Sought is the biaxial strain in the (0001) plane at which Na3LiS4 (P-3m1) has an effective electron mass of 0.96 mₑ (within 0.02 mₑ). Calculations with vdW-DF-cx in SIESTA 5.4.2 are used for this. The crystal structures had been relaxed with LDA before these calculations. Runs may be carried out at -2.4, -1.2, 0, +1.2 and +2.4 %, and at no other settings.

The search is started at +1.2 %, where 0.76 mₑ results.
The result is too low, and the direction cannot be told from a single run. At 0 %, 0.64 mₑ is then found.
Linear estimation from the last two runs points to about +3.2 %, so +2.4 % is used as the nearest setting. This yields 0.97 mₑ.
With this, the target of 0.96 mₑ is met within the tolerance, and the search is ended.